Which of 12 crystals that contain gallium has a maximum zone-centre phonon frequency without LO shift of 301.5 cm⁻¹, within 20.0 cm⁻¹? The candidates were calculated one at a time with PBE in CP2K to answer this. The following table gathers the volume per atom of the candidates, taken from earlier calculations.

\begin{tabular}{lrr}
\hline
candidate & structure & volume per atom (Å³) \\
\hline
Al2GaInNi4 & Pmmm & 13.2 \\
GaCuO2 & P6\_3/mmc & 11.5 \\
Ti2AlGa & Cmmm & 16.0 \\
Ga4Bi3As & Amm2 & 31.2 \\
AlGa2Sb3 & Imm2 & 30.3 \\
GaAl3As4 & Amm2 & 23.8 \\
GaInCu2O4 & P-3m1 & 13.0 \\
Ga4C & Pm-3m & 16.9 \\
GaIn2AsN2 & Imm2 & 18.4 \\
AlGa2As2P & I-4m2 & 22.8 \\
Ga2InSbP2 & Imm2 & 25.6 \\
AlGa3P4 & P-43m & 21.0 \\
\hline
\end{tabular}

For crystals that contain gallium, previous results indicate that the maximum zone-centre phonon frequency without LO shift is mostly lower when the volume per atom is larger, and the search made use of this. Ga4Bi3As is taken first, and its maximum zone-centre phonon frequency without LO shift comes to 216.6 cm⁻¹. To raise the value, the search moves to a smaller volume per atom and takes Ga2InSbP2 (25.6 Å³), which gives 340.0 cm⁻¹. Being too high, the result leads to AlGa2Sb3, a candidate with a larger volume per atom of 30.3 Å³. Its calculation gives 306.0 cm⁻¹. The value is close enough to 301.5 cm⁻¹ to identify this crystal as the one sought, after three runs.